Calculations with PBEsol in VASP are performed on one candidate at a time to find which of 10 crystals of space group Pmm2 that contain aluminium has a formation energy of -0.36 eV/atom, within 0.08 eV/atom.

Earlier calculations provide the volume per atom for each candidate, as summarized below.

| candidate | volume per atom (Å³) |
|---|---|
| AlGaB2Sb4 | 23.08 |
| AlCd3Ir3As | 17.32 |
| LiNb2AlO6 | 11.43 |
| AlGaB2As4 | 18.30 |
| Al6Ni3Rh2Ru | 12.51 |
| Al4NiCu2Rh | 12.71 |
| Nb3AlPtMo3 | 15.94 |
| AlGaB2P4 | 15.87 |
| Al5NiAg2 | 15.22 |
| Al2SnPbO6 | 17.70 |

For crystals of space group Pmm2 that contain aluminium, it is known from earlier results that the formation energy is mostly higher where the volume per atom is larger. This relation served as a guide in the search.

A value of 0.29 eV/atom is found for the first candidate, AlGaB2P4. The result lies above the target. Accordingly, Al4NiCu2Rh, whose volume per atom of 12.71 Å³ is smaller, is calculated next and gives -0.55 eV/atom. The value is too low, and Al5NiAg2, having a larger volume per atom of 15.22 Å³, is therefore examined. It gives -0.11 eV/atom. After three runs, the search was concluded without a match. A volume per atom between 12.71 Å³ and 15.22 Å³ is indicated for the sought crystal by the guiding rule and the data collected, but no untried candidate lies within that range. The nearest result was that of Al4NiCu2Rh, -0.55 eV/atom.